Our target is a Debye temperature of 1047 K, within 20 K, among 12 crystals that contain silicon. Candidates are calculated one at a time with PBEsol in VASP 6.6.1. We start from the volume per atom values of the candidates, which earlier calculations have already provided.

| candidate | structure | volume per atom (Å³) |
|---|---|---|
| Zr2SiGeO8 | I-4m2 | 11.34 |
| LiAlSi | P4/nmm | 17.45 |
| V4Co4SiGe3 | P-43m | 13.30 |
| TiSi3O8 | Cmmm | 8.48 |
| Si3C | Imm2 | 14.69 |
| ZrSiO4 | Cmmm | 10.30 |
| Mo2Si3Ge | P4mm | 13.67 |
| SiC | P6_3mc | 10.35 |
| Si2GeSnO8 | Imm2 | 9.34 |
| Si2P2O | Cmc2_1 | 18.00 |
| Si11Sn | P-4m2 | 21.09 |
| TiNiSi4 | R-3m | 14.45 |

For crystals that contain silicon, earlier results indicate that the Debye temperature is mostly lower where the volume per atom is larger. We rely on this when choosing candidates. First in line is Si3C. Its Debye temperature is 701 K. This is too low, so we turn to a crystal with a smaller volume per atom: TiSi3O8, whose volume per atom is 8.48 Å³. It gives 1033 K. The result falls within the tolerance, so this is the crystal the search was after.